### Tuning the density of Li2NbBiO6 (R-3) by biaxial strain in the (11-20) plane

We search for the biaxial strain in the (11-20) plane that brings the density of Li2NbBiO6 (R-3) to 6.374 g/cm³. The tolerance is 0.010 g/cm³. All runs use PET-MAD-S 1.6 in UPET. The runs are limited to -3, -2, -1 and 0 %.

The first run, at 0 %, gives 6.134 g/cm³. The current value is too low. The next setting follows from physics, because stretching a crystal usually lowers its density. We choose -2 %. It yields 6.297 g/cm³. The last two runs, joined by a straight line, hit the target near -2.9 %. The closest available setting is -3 %, which gives 6.379 g/cm³. This falls within the tolerance of the target value, 6.374 g/cm³. The search ends after three runs.